# Locating a target volume per atom for BaCu2O2 (I4_1/amd) by scanning the biaxial strain in the (110) plane

Using Quantum ESPRESSO at the PBEsol level, we search for the biaxial strain in the (110) plane that brings the volume per atom of BaCu2O2 (I4_1/amd) to 15.95 Å³ within 0.02 Å³. Within this study, simulations are restricted to -3, -1.5, 0, +1.5 and +3 %.

At 0 %, the initial calculation yields 16.12 Å³. Physical reasoning sets the next step: stretching a crystal usually gives it more volume. As the value is too high, the search continues at −3 % and obtains 15.88 Å³.

Following a straight line through the latest pair of runs points to roughly −2.1 %. The calculation at −1.5 % returns 15.99 Å³. No setting meets the tolerance. The target of 15.95 Å³ lies between the results for the neighbouring settings −3 % and −1.5 %, yet neither is close enough. The closest is −1.5 %, with 15.99 Å³. A straight line between the two results reaches the target at about −2.0 %.

The table below collects every run reported here, ordered as carried out.

| strain (%) | volume per atom (Å³) |
|---|---|
| 0 | 16.12 |
| −3 | 15.88 |
| −1.5 | 15.99 |